We look for the pressure at which WMo (R-3m) has a lattice parameter a of 2.93 Å. A difference of 0.01 Å is allowed. The runs use PBEsol in Quantum ESPRESSO. The choice is limited to 0, 3, 6 and 9 GPa. A run at a setting in between is not possible.

We begin with 0 GPa and obtain 2.97 Å.

The last run gives a value that is too high. The next setting follows from the fact that pressure usually shortens the lattice parameters. It is 3 GPa, and it gives 2.96 Å.

We moved the right way but not far enough. At 6 GPa we get 2.95 Å.

This is closer, but still short of the target. The next run is at 9 GPa, further on. The result is 2.93 Å.

This is close enough to 2.93 Å. The search ends after four runs.